Calculations with PBEsol in VASP, one candidate at a time, are used to find which of 14 crystals of space group I4/mmm that contain aluminium has an elastic constant C33 of 278.1 GPa, allowing 10.0 GPa.

Earlier calculations already provide the formation energy of each candidate, listed in the table below.

```
candidate  formation energy (eV/atom)
Al3W2                          0.0851
Al4Pt                         −0.3825
Al3Ag                          0.0093
Al4CuW                        −0.1075
TiAl3                         −0.4095
Al2Fe                         −0.3879
ThAl8Cu4                      −0.2891
AlAu2                         −0.3615
Sc4AlN5                       −1.8788
NbAl3                         −0.4311
BaAl4                         −0.2369
Al3Ru2                        −0.6791
Sc2AlInN4                     −1.2311
SrAl4                         −0.2188
```

Earlier results for crystals of space group I4/mmm that contain aluminium offer a useful guide: among them, a higher formation energy mostly goes with a lower elastic constant C33. That pattern shapes the choice of which candidate to try.

The calculation begins with SrAl4 and returns 126.5 GPa.

The result falls short, which calls for a crystal with a lower formation energy. The choice falls on Sc2AlInN4, at −1.2311 eV/atom, and the calculation gives 368.4 GPa.

A linear estimate places the target at a formation energy of around −0.8532 eV/atom, so the next candidate is Al3Ru2, whose formation energy is −0.6791 eV/atom. It gives 296.5 GPa.

Drawing a straight line through the two latest results suggests a formation energy of roughly −0.5378 eV/atom. The nearest remaining candidate is NbAl3, at −0.4311 eV/atom, which yields 284.8 GPa.

That falls inside the tolerance, so this is the crystal the search set out to find.